## Candidate search for a given longitudinal speed of sound among crystals of space group P1

Target: a longitudinal speed of sound of 5.78 km/s, within 0.20 km/s, among 10 crystals of space group P1. Candidates are calculated one at a time with MACE-MPA-0 in MACE 0.3.16. For each candidate, the mean nearest-neighbour distance is already available from earlier calculations. Values are listed below.

<table>
<tr><th>candidate</th><th>mean nearest-neighbour distance (Å)</th></tr>
<tr><td>Ta4Nb2CN2</td><td>2.17</td></tr>
<tr><td>MgZnCd2Te3Se</td><td>2.64</td></tr>
<tr><td>ScAl4Ga2InO12</td><td>1.86</td></tr>
<tr><td>Ba4SiGe3O12</td><td>1.91</td></tr>
<tr><td>Ni2PdSn4</td><td>2.66</td></tr>
<tr><td>BaSrCd2As4O14</td><td>1.85</td></tr>
<tr><td>Si3GeN4O2</td><td>1.69</td></tr>
<tr><td>La3Y3TaNbSe14</td><td>2.70</td></tr>
<tr><td>TiSiGeSnO8</td><td>1.73</td></tr>
<tr><td>Mg3ZnCd4O8</td><td>2.05</td></tr>
</table>

Earlier results for crystals of space group P1 show that those with a larger mean nearest-neighbour distance mostly have a lower longitudinal speed of sound. This guides the choice of candidates.

1. Starting with Si3GeN4O2, the calculation gives 8.24 km/s.
2. Too high. Next is Ta4Nb2CN2, with the larger mean nearest-neighbour distance of 2.17 Å, giving 5.76 km/s.

This crystal matches the target of 5.78 km/s. The search ends after two runs.